# Finding the biaxial strain in the (111) plane that gives AlN (zinc blende) a chosen in-plane stress

Using SIESTA with vdW-DF-C09, we search for the biaxial strain in the (111) plane giving AlN (zinc blende) an in-plane stress of -10.773 GPa, within 1.000 GPa. Any run has to use one of -2, -1, +1 and +2 %.

Starting at +1 %, the calculation yields 4.536 GPa. It is known that more stretching needs more tensile stress. As the current value is too high, the search moves to -1 % and obtains -4.974 GPa. Next, a linear estimate: about -2.2 %. The nearest available setting is -2 %, and it gives -10.228 GPa. That is close enough to the target of -10.773 GPa, and the search stops here.